**Screening films that contain iodine for a chosen electron affinity**

Among 14 films that contain iodine, we are looking for one with an electron affinity of 2.9 eV, within 0.1 eV. We compute the electron affinity for one crystal after another, using PBEsol in the unnamed code. The table below lists the mean nearest-neighbour distance for each candidate, taken from earlier calculations.

```
candidate          crystal structure                     film  mean nearest-neighbour distance (Å)
SrCaSbI(110)                  P4/mmm                    9.9 Å                                 3.16
AlGaAg2As2I2(100)                 C2                    9.2 Å                                 2.50
Rb2SiI5Br(100)                  I4mm                    3.9 Å                                 2.82
AgIO4(001)                    I4_1/a                    5.8 Å                                 1.88
Cs2PtI2Br4(110)                    –    8 Å, I at the surface                                 2.77
BaScIO2(100)                    Cmcm                    6.0 Å                                 2.35
Na3I2Br(11-20)                 P-6m2                    8.6 Å                                 2.97
Cd2As3I(001)                    C2/c                   11.7 Å                                 2.60
InI(010)                           –  12 Å, In at the surface                                 3.19
InTlI2(010)                        –  12 Å, Tl at the surface                                 3.23
SrBiIO2(100)                    Cmcm                    8.8 Å                                 2.44
CuI(110)                 zinc blende                    8.4 Å                                 2.51
KInI2(010)                         –   12 Å, K at the surface                                 3.34
PtI2(001)                     P2_1/c                   13.6 Å                                 2.60
```

To choose the next candidate, we lean on earlier results for films that contain iodine, which show that those with a larger mean nearest-neighbour distance mostly have a smaller electron affinity. We begin with PtI2(001). The calculation gives 5.2 eV. The result exceeds the target. The next choice, KInI2(010), has a larger mean nearest-neighbour distance of 3.34 Å and gives 2.2 eV. A straight line through the last two results puts the target at a mean nearest-neighbour distance of about 3.17 Å. Of the crystals left, SrCaSbI(110) comes closest with 3.16 Å, and it gives 3.1 eV. From the last two results, a straight line says we need a mean nearest-neighbour distance of roughly 3.20 Å. Among the remaining crystals, InI(010) is nearest with 3.19 Å. Its result is 3.3 eV. InI(010) doesn't follow the rule of thumb, since its result lies further from the target. So there is more to it than the mean nearest-neighbour distance. To bring the result down, InTlI2(010) was tried, having a larger mean nearest-neighbour distance of 3.23 Å. It gives 2.9 eV. So this crystal is the one we wanted, and we are done.